Searching crystals of three elements for a target shear modulus

Which of the 11 crystals of three elements has a shear modulus of 34.27 GPa, within 4.00 GPa? To answer this, candidates were calculated one after another with rigid-ion Morse in LAMMPS 22 Jul 2025.

Earlier calculations provide the volume per atom of each candidate. These are collected in the following table.

```
candidate  structure  volume per atom (Å³)
MgZn6O7         Imm2                 11.72
MgSc2O4          R3m                 12.53
SiSn3O8          R-3                 10.28
Ca2Ge3O8        C2/m                 11.83
GeSnO4          Pmmm                 10.69
SnSiO4         I-4m2                 11.08
Ca2ZnO3         Immm                 12.18
TiSiO4          Pmma                 19.98
SiGeO4       P-42_1m                  8.88
SrCaO2          R-3m                 15.20
MgCo3O4       P4/mmm                  9.54
```

Among crystals of three elements, earlier results show that a larger volume per atom generally goes with a lower shear modulus. This trend guided the choice of candidates. For the first candidate, MgSc2O4, the calculation gave 52.11 GPa. Since the value was too high, SrCaO2 was calculated next, its volume per atom of 15.20 Å³ being larger. The result was 51.99 GPa. To lower the value, a candidate with a larger volume per atom was selected. TiSiO4, with 19.98 Å³, gave 33.11 GPa. As the value lies within the tolerance, this is the crystal sought, found after three runs.